The aim is to determine the share of Se replaced by Sb at which the lattice parameter a of PdSe2 (Pa-3) reaches 6.161 Å to within 0.002 Å. The question is addressed through calculations with PBEsol in the unnamed code. Runs were possible at 0, 3.12, 6.25 and 12.5 % only, and the discussion below is confined to these settings.

The first calculation, at 0 %, gives 6.151 Å. The value obtained at the extreme setting used first is too low. This leaves only the settings on one side to be examined, beginning with 6.25 %, for which the calculation gives 6.173 Å. Drawing a straight line through the two most recent results, the target would be met at approximately 2.8 %. The calculation is therefore made at 3.12 %, the nearest available setting, and gives 6.162 Å. This lies within the tolerance, and the search therefore ends after three runs.

The entries below correspond to the runs just described and are given in the order of execution.

```
share replaced (%)  a (Å)
0                   6.151
6.25                6.173
3.12                6.162
```